**Finding the pressure that gives AlIn2N3 (P-3m1) a wanted band gap**

Here we search for the pressure that gives AlIn2N3 (P-3m1) a band gap of 1.969 eV, within 0.020 eV, using HSE06@PBE in GPAW. The crystal structures were relaxed beforehand with another method, PBE. The choice is limited to 0, 2, 4 and 8 GPa, the only settings at which runs can be made.

Start with 0 GPa: the result is 1.861 eV.

The first result, taken at an end of the range, was too low. That leaves settings on one side only, so we go on with 2 GPa, which yields 1.960 eV.

That is close enough to 1.969 eV, so we stop.